In2CuSn2 (C2/c): finding the biaxial strain in the (100) plane that gives the wanted density

I want to know at which biaxial strain in the (100) plane the density of In2CuSn2 (C2/c) reaches 7.69 g/cm³, within 0.01 g/cm³. I answer this with PBEsol calculations in SIESTA. The available runs cover -1, -0.5, 0, +0.5 and +1 % and nothing in between.

My first calculation is at 0 %. It gives 7.59 g/cm³. With the value too low, I used what is known from physics: stretching a crystal usually lowers its density. That pointed me to -0.5 %, and the run gave 7.64 g/cm³. A linear estimate gives about -1.00 %. The nearest available setting is -1 %, and there the value is 7.69 g/cm³. That is within the tolerance, so I ended the search here after three runs.